Biaxial strain in the (0001) plane as a control parameter for the density of Hg3TeSeS (P3m1)

The biaxial strain in the (0001) plane at which the density of Hg3TeSeS (P3m1) equals 7.292 g/cm³ within 0.010 g/cm³ is sought. Calculations are carried out with revPBE in SIESTA 5.4.2. Only the settings -0.8, 0, +0.8 and +1.6 % are available for runs.

The initial setting is 0 %, for which the calculation gives 7.220 g/cm³. So far the result is too low. It is known that stretching a crystal usually lowers its density. The search is therefore moved to −0.8 %, and 7.287 g/cm³ is obtained. With this result inside the tolerance, the search is complete after two runs.